The search covers 12 crystals of space group P3m1. Target: a transverse speed of sound of 1.378 km/s, within 0.100 km/s. Each candidate is calculated in turn, with PET-OMat-S in UPET. The mean nearest-neighbour distance of every candidate is known from earlier calculations. It is listed below.

| candidate | mean nearest-neighbour distance (Å) |
|---|---|
| ZrTiNbN3 | 2.198 |
| NbSi3C4 | 1.930 |
| Sn2PbTe2Se | 3.094 |
| TiTa2CrN4 | 1.964 |
| FeCo4Ni3 | 2.462 |
| MgZnHgTe3 | 2.758 |
| WMoB | 2.169 |
| InBPN | 1.826 |
| MgCdHgTe3 | 2.848 |
| HfMoN2 | 2.233 |
| Hf5Ti3C4 | 2.355 |
| Mg2Cu4Te3S3 | 2.362 |

Earlier results for crystals of space group P3m1 show a trend. Those with a larger mean nearest-neighbour distance mostly have a lower transverse speed of sound. This guides the choice.

The first candidate is Mg2Cu4Te3S3. Its transverse speed of sound comes out at 1.481 km/s.

That is too high. The next candidate has a larger mean nearest-neighbour distance: FeCo4Ni3, at 2.462 Å. It gives 3.058 km/s.

The rule of thumb fails for FeCo4Ni3. The result moved away from the target. The mean nearest-neighbour distance is only a partial guide. To lower the result, the search moves to a larger mean nearest-neighbour distance, selecting Sn2PbTe2Se (3.094 Å). The value obtained is 1.426 km/s.

The result matches 1.378 km/s. This crystal is the answer.